The target is a band gap of 8.9 eV, within 0.2 eV, among 11 crystals that contain aluminium. The band gap is obtained for one candidate at a time from GLLB-SC calculations in GPAW. The calculations were performed on structures relaxed beforehand with PBEsol.

The known mean atomic masses of the candidates are listed in the table below.

\begin{tabular}{lr}
\hline
candidate & mean atomic mass (u) \\
\hline
Sc2AlGaO6 (R3) & 28 \\
Al2In2AsP3 (Fmm2) & 56 \\
Al2O3 (Pbcn) & 20 \\
Al3InP4 (Amm2) & 40 \\
AlCd2AgS4 (Pmn2\_1) & 61 \\
Al2In2As3P (Cm) & 67 \\
Al2GaP3 (P3m1) & 36 \\
ScAlGa2O6 (R3) & 31 \\
ScAl2N3 (P-3m1) & 23 \\
YScAl2O6 (R32) & 28 \\
AlGa2InS6 (R3) & 47 \\
\hline
\end{tabular}

Earlier results for crystals that contain aluminium show that those with a higher mean atomic mass mostly have a smaller band gap. This guides the choice of candidates.

1. The search begins with Al2In2As3P, which gives 1.8 eV.
2. Since the value is too low, a candidate with a lower mean atomic mass follows, namely ScAl2N3 with 23 u. The calculation gives 2.6 eV.
3. This is too low, so a crystal with a lower mean atomic mass is taken next: Al2O3, whose mean atomic mass is 20 u. It gives 9.0 eV.

The search is complete, since this crystal meets the target, 8.9 eV.